The task is to find, among 15 crystals that contain calcium, one with a shear modulus of 17.29 GPa, give or take 1.00 GPa. Each candidate is calculated in turn with MACE-MPA-0 in MACE. The following table shows the mean nearest-neighbour distance of each candidate. These values come from earlier calculations.

| candidate | structure | mean nearest-neighbour distance (Å) |
|---|---|---|
| CaRu2O6 | P-31m | 2.02 |
| CaHfTiPbO6 | Pm | 2.03 |
| K2Ca2SbAs | P4mm | 3.16 |
| SrCaMg4 | P6_3mc | 3.33 |
| CaZnCu4O6 | Pmm2 | 1.96 |
| Rb2Ca2SbAs | P4mm | 3.23 |
| CaSiGe | R3m | 2.67 |
| Ca4SbAs | I4mm | 3.11 |
| CaCdAsI | Pmm2 | 2.77 |
| CaCd5O6 | P-62m | 2.27 |
| Ca3SnSe4 | Pmmm | 2.98 |
| CsCaYTe3 | Cmcm | 3.16 |
| Ca3SnO | Pm-3m | 2.64 |
| Ca4SeS3O12 | Pm | 1.75 |
| Ca2TiSnO6 | Pmm2 | 2.03 |

The choice of candidates draws on a trend seen in crystals that contain calcium. There, a larger mean nearest-neighbour distance mostly goes with a lower shear modulus.

1. We start with CaSiGe. The calculation gives 40.80 GPa.
2. This is above the target. A candidate with a larger mean nearest-neighbour distance should help, and SrCaMg4 has one, at 3.33 Å. Its result is 17.01 GPa.

That makes this crystal the answer. It took two runs to find it.